Finding the share of As replaced by P at which CaCdAsCl (P-6m2) attains a chosen volume per atom

This section concerns the share of As replaced by P needed for the volume per atom of CaCdAsCl (P-6m2) to reach 29.364 Å³, within a tolerance of 0.080 Å³. I ran PBE calculations in VASP at successive settings. Calculations can be carried out only at the following settings: 0, 25, 50, 75 and 100 %.

The first run, at 100 %, gave 27.707 Å³. My first run, at an end of the range of settings, fell short of the target. With every remaining setting on one side of it, I continued with 50 % and obtained 28.523 Å³. The result approached the target but did not reach it. Going on to 0 % gave 29.404 Å³. With this value inside the tolerance, I stopped the search after three runs in total. Between the computed settings, 29.364 Å³ would be reached exactly at approximately 2.3 %.